Calculations with r2SCAN in the unnamed code are used to find the biaxial strain in the (001) plane that brings the density of states near the Fermi level of FeNi2Ge (P4/mmm) to 0.585 states/eV per atom, within 0.006 states/eV per atom. Calculations can be done at -2, -1, 0, +1 and +2 % and at no other setting.

The first run, at 0 %, gives 0.602 states/eV per atom. The value is too high. Since a single run does not show the direction, a second one follows at +1 % and gives 0.629 states/eV per atom. A linear estimate from the last two runs puts the target at about -0.6 %. The nearest available setting, -1 %, gives 0.585 states/eV per atom. With this value the target of 0.585 states/eV per atom is met, and no further run is needed.